### A chosen surface energy sought among films with (11-20) faces

Among 10 films with (11-20) faces, one with a surface energy of 0.5 J/m² within 0.1 J/m² is sought. PET-OMAD-S calculations in UPET, one candidate at a time.

Each candidate's mean nearest-neighbour distance is already known from earlier calculations:

| candidate | crystal structure | film | mean nearest-neighbour distance (Å) |
|---|---|---|---|
| HfNbN2(11-20) | P-6m2 | 4.6 Å | 2.05 |
| GaAl3N4(11-20) | P3m1 | 7.8 Å | 1.85 |
| Zn3SeS2(11-20) | P3m1 | 5.8 Å | 2.29 |
| Cd4SeS3(11-20) | P3m1 | 4.2 Å | 2.46 |
| CdPbTeSe(11-20) | R3m | 8.5 Å | 2.73 |
| HfCu2P2(11-20) | P-3m1 | 9.4 Å | 2.33 |
| InN(11-20) | wurtzite | 7.2 Å | 2.10 |
| NaBiS2(11-20) | R-3m | 12.2 Å | 2.66 |
| InAlN2(11-20) | R-3m | 6.2 Å | 1.98 |
| HfNiSi4(11-20) | R-3m | 3.7 Å | 2.32 |

For films with (11-20) faces, earlier results link a larger mean nearest-neighbour distance mostly to a lower surface energy. The choice of candidates follows this. Candidate 1 is CdPbTeSe(11-20), with a surface energy of 0.3 J/m². Since the target is undershot, the next candidate is NaBiS2(11-20), whose mean nearest-neighbour distance is smaller at 2.66 Å, and it returns 0.5 J/m². Close enough to 0.5 J/m², so this is the crystal sought.